**Searching crystals that contain tantalum for a target elastic constant C11**

Here the question is which of 11 crystals that contain tantalum gives an elastic constant C11 of 259.2 GPa. A deviation of 10.0 GPa is allowed. The elastic constant C11 is calculated candidate by candidate, using PET-OMat-S in UPET.

Earlier calculations give the formation energy of each candidate. The table lists them.

```
candidate,formation energy (eV/atom)
TaNbVN3 (P-6),-1.017
Ta2AlCu (P4/mmm),-0.079
LiTa3 (Pm-3n),0.364
TaNbW2 (P4/mmm),-0.051
TiTa3B4 (Pm-3m),-0.625
LiTaNCl (P-6m2),-0.787
Ta4NbC4 (I4/m),-0.671
TaCd3 (Cu3Au type),0.295
Ta3Ga2Mo3C4 (P3m1),-0.393
Ta2AgSb3 (P-4m2),0.072
TaNbCo4 (R-3m),-0.189
```

The choice is guided by earlier results. In crystals that contain tantalum, the formation energy and the elastic constant C11 mostly move in opposite directions. A higher formation energy points to a lower elastic constant C11.

First comes TiTa3B4. Its result is 496.2 GPa.

Too high. The next candidate needs a higher formation energy. That is LiTa3, at 0.364 eV/atom. Its result is 262.7 GPa.

The value lies within the tolerance. The crystal we wanted has been found.